It is to be determined at which strain along [110] under uniaxial stress the density of Ba2ZrTiO6 (P4/mmm) is 6.199 g/cm³, with a tolerance of 0.005 g/cm³. PBEsol calculations in VASP are used for this. The runs are limited to -1.6, -0.8, 0, +0.8 and +1.6 %, and no other settings can be calculated.

A first run was made at +0.8 %, giving 6.188 g/cm³. It is known that stretching a crystal usually lowers its density. As the current value is too low, -0.8 % is chosen for the next run, and a value of 6.239 g/cm³ is obtained. Since the target falls between the values at -0.8 % and +0.8 %, a run at 0 %, between the two, was made and gave 6.214 g/cm³. No available setting meets the tolerance. The results for the neighbouring settings 0 % and +0.8 % enclose the target of 6.199 g/cm³, and the closer of the two is obtained with +0.8 %, at 6.188 g/cm³. Linear interpolation between them places the target at about +0.46 %.